A crystal with a set minimum direct gap, sought among crystals that contain zinc

The task is to find, among 8 crystals that contain zinc, a crystal whose minimum direct gap is 2.874 eV, with a tolerance of 0.070 eV. Each candidate is calculated in turn using revPBE in SIESTA. The crystal structures had been relaxed beforehand with another method, PBE. The table below gives the mean atomic mass of each candidate, which is known in advance.

\begin{tabular}{lrr}
\hline
candidate & structure & mean atomic mass (u) \\
\hline
MgZnGe2O6 & R3 & 33.1 \\
ZnSiO3 & C2/m & 28.3 \\
Zn2Ga2O5 & P6\_3/mmc & 38.9 \\
SrLaTaZnO6 & F-43m & 56.9 \\
Mg3ZnSe4 & Cmmm & 56.8 \\
ZnPbSeS & R3m & 95.9 \\
Zn2CdSeS2 & Imm2 & 64.4 \\
Zn2Al2O5 & P6\_3/mmc & 29.4 \\
\hline
\end{tabular}

Among crystals that contain zinc, a higher mean atomic mass has mostly gone together with a smaller minimum direct gap in earlier results, and this is used to choose among the candidates.

1. First, ZnPbSeS is calculated, giving 1.108 eV.
2. That is too low, so the next candidate is a crystal with a lower mean atomic mass: Mg3ZnSe4, whose mean atomic mass is 56.8 u. It gives 0.982 eV.
3. Here the rule of thumb fails, as Mg3ZnSe4 is further from the target. Since mean atomic mass is not all that counts, we proceed with the search. As the result lies below the target, the next choice is ZnSiO3, with a lower mean atomic mass of 28.3 u. It gives 2.908 eV.

Since this agrees with 2.874 eV, the crystal sought has been found, after three runs.